## Screening crystals with the cubic Laves structure by maximum zone-centre phonon frequency without LO shift

We searched 14 crystals with the cubic Laves structure for a maximum zone-centre phonon frequency without LO shift of 262.6 cm⁻¹ (tolerance 10.0 cm⁻¹), calculating one candidate after another with SevenNet-l3i5 in SevenNet 0.13.0.

The table lists the known mean atomic mass of every candidate.

```
candidate  mean atomic mass (u)
Li2Lu                      62.9
HfFe2                      96.7
Li2La                      50.9
ScAl2                      33.0
ScAu2                     146.3
MgCu2                      50.5
ScCo2                      54.3
NbZn2                      74.6
CaPd2                      84.3
NaAu2                     139.0
NaCd2                      82.6
ScFe2                      52.2
ScNi2                      54.1
HfZn2                     103.1
```

Going by earlier results for crystals with the cubic Laves structure, candidates with a higher mean atomic mass should mostly have a lower maximum zone-centre phonon frequency without LO shift, so the choice is made on that basis. For ScNi2, the first candidate, the maximum zone-centre phonon frequency without LO shift is 306.4 cm⁻¹. The value is too high, so the next candidate, NbZn2, has a higher mean atomic mass (74.6 u). It yields 340.4 cm⁻¹. The result for NbZn2 moved away from the target, against the rule of thumb, so the mean atomic mass is not all that counts. The search continues. We need a lower value and therefore a higher mean atomic mass. The next candidate, HfZn2 (103.1 u), yields 252.6 cm⁻¹. This meets the target of 262.6 cm⁻¹, so it is the crystal in question.